Finding the share of Se replaced by S that gives LiIn2BiSe2 (I-4m2) a chosen lattice parameter c

My aim was to find the share of Se replaced by S for which the lattice parameter c of LiIn2BiSe2 (I-4m2) comes to 18.2829 Å with an accuracy of 0.0500 Å. I did this with HSE06 in the unnamed code. The settings available to me were 0, 25, 50, 75 and 100 %, and no others.

The first calculation was at 100 %, and the result was 17.3414 Å. I began with the extreme setting, but the value it gave was too low. All remaining settings lay on one side of it. With 75 % I obtained 17.5915 Å.

From a linear estimate based on the last two runs, the target should be at about 6 %. I ran the closest available setting, 0 %, and got 18.2548 Å. The result is within the tolerance, which ended the search after three runs.